The task is to pick, from 12 crystals that contain barium, one with a formation energy of -2.247 eV/atom, allowing 0.040 eV/atom either way. The formation energy of each candidate is calculated with PBEsol in VASP 6.6.1, one at a time.

For each candidate, the volume per atom is known from previous calculations. These values are collected here.

| candidate | volume per atom (Å³) |
|---|---|
| Ba3SnO4 (Amm2) | 19.6 |
| Ba2BiSbCl2O4 (Amm2) | 20.8 |
| Ba2TaGaO6 (Fm-3m) | 13.0 |
| Ba2LiGaO4 (P4/mmm) | 15.6 |
| Ba2SrTi3O9 (Cmm2) | 12.5 |
| Ba3Sr2Ta2Nb2O15 (P3m1) | 13.8 |
| Ba4S3O (Pm-3m) | 29.5 |
| Ba3CdO4 (Amm2) | 19.6 |
| BaAl2B2O7 (R32) | 14.8 |
| Ba2Si3Ge (P-1) | 25.5 |
| BaSrTi2O6 (Pmm2) | 12.3 |
| Ba3Nb2O8 (R-3m) | 17.2 |

To choose among the candidates, we relied on a trend seen in earlier results for crystals that contain barium: a larger volume per atom mostly goes with a higher formation energy. First we calculate Ba4S3O, which gives -2.133 eV/atom. That lies above the target, so we move to Ba2Si3Ge, which has a smaller volume per atom of 25.5 Å³. The calculation gives -0.423 eV/atom. The result for Ba2Si3Ge does not fit the rule of thumb, since it lies further from the target than before. More than the volume per atom must play a part, so we keep searching. Since we are above the target, we look for a smaller volume per atom. For Ba2TaGaO6 it is 13.0 Å³, and the result is -2.875 eV/atom. A linear estimate from the last two results points to a volume per atom of roughly 16.2 Å³. Among the crystals not yet calculated, Ba2LiGaO4 is nearest at 15.6 Å³, and we obtain -2.220 eV/atom. With this result the crystal meets the requirement, and the search stops.